Which of the crystals that contain tungsten has the wanted density of states near the Fermi level

Which of 12 crystals that contain tungsten has a density of states near the Fermi level of 0.596 states/eV per atom, within 0.030 states/eV per atom? We calculate the density of states near the Fermi level for one candidate at a time, using PBE in GPAW 26.7.0. The crystal structures were relaxed with LDA before these calculations.

Below is the known mean atomic mass for each candidate.

| candidate | mean atomic mass (u) |
|---|---|
| TaNbW2CN3 (P4mm) | 86.95 |
| W2Mo (Cmme) | 154.54 |
| TiWO5 (Amm2) | 44.53 |
| W2Mo (P-3m1) | 154.54 |
| TiWSi4 (F222) | 57.34 |
| W2N (I4_1/amd) | 127.23 |
| CoWAs (P4/nmm) | 105.90 |
| NbW2C2N (P3m1) | 83.10 |
| WTeSe3O3 (Cmm2) | 74.54 |
| W2Te (P-3m1) | 165.09 |
| TaCo6W (P-6m2) | 89.80 |
| NbWO4 (I-4m2) | 56.79 |

The choice was guided by earlier results for crystals that contain tungsten. In that group, those with a higher mean atomic mass mostly have a higher density of states near the Fermi level. The first candidate is TaCo6W. Its density of states near the Fermi level comes out as 0.909 states/eV per atom. This is too high. So we pick a crystal with a lower mean atomic mass: TiWO5, with 44.53 u. It gives 0.085 states/eV per atom. The last two results give a linear estimate of about 72.60 u for the mean atomic mass. Among those left, WTeSe3O3 is nearest, at 74.54 u. It gives 0.604 states/eV per atom. That matches the target of 0.596 states/eV per atom within the tolerance. The search ends with this crystal.